We want to find the pressure at which Zr (hcp) attains a bulk modulus of 108.27 GPa, to within 0.70 GPa. This is done with a series of calculations using PBEsol in Quantum ESPRESSO 7.5. For this question we are restricted to runs at 0, 1.5, 3 and 4.5 GPa.

The first run, at 0 GPa, gives 98.88 GPa.

The first run already used a setting at one end of the available range, and its value came out too low. Only settings on one side of it are therefore left to try, so the search moves on to 3 GPa, which gives 108.07 GPa.

This meets the target of 108.27 GPa within the tolerance, and so the search is finished.